Which biaxial strain in the (111) plane gives AlP (zinc blende) the wanted volume per atom

For AlP (zinc blende), we vary the biaxial strain in the (111) plane and calculate the volume per atom with GFN1-xTB in tblite until it meets 21.25 Å³, within 0.04 Å³. Only the settings -2.4, -1.6, -0.8 and 0 % are available for runs.

The search begins at 0 %, with a result of 21.50 Å³. The current result is too high, and stretching a crystal usually gives it more volume. The next run therefore uses -1.6 % and yields 21.00 Å³.

A straight line through the last two runs reaches the target at about -0.80 %. The nearest available setting is -0.8 %, which gives 21.25 Å³. This value falls within the tolerance, and the search concludes.